In this example we have 13 crystals that contain nickel and want to find one whose Young's modulus is 117.0 GPa, within 5.0 GPa. The Young's modulus is calculated for one candidate at a time, using PET-OMat-S in UPET. Earlier calculations have already provided the volume per atom for every candidate, as shown in the table below.

```
candidate    structure  volume per atom (Å³)
Co2Ni2SiGe        P3m1                  11.2
CoNi3Si2         P-3m1                  10.8
Ni2Ir4Ge3         Amm2                  14.0
NiPt            P4/mmm                  13.3
Zn2Ni3Pt          C2/m                  12.5
ZnNi2Cu        Heusler                  11.6
Ni3Cu2AuSn2         Pm                  14.4
TiNiSi2           Pmmn                  13.6
Li2NiAg4Pt        R-3m                  15.5
Mn3FeNi3Pt       P-4m2                  12.3
Al6Co2Ni         P-3m1                  15.1
Mn3FeNiPd3        Imm2                  14.1
CdNiS2             R3m                  20.4
```

Earlier results for crystals that contain nickel show that those with a larger volume per atom mostly have a lower Young's modulus, and we can use this to guide our choice. Our first choice is Mn3FeNi3Pt. Its Young's modulus turns out to be 175.7 GPa. The result is too high. Following our rule, we turn to Al6Co2Ni, which has a larger volume per atom of 15.1 Å³, and obtain 113.6 GPa. So this is the crystal we were looking for, with a result close enough to 117.0 GPa. The search took two runs.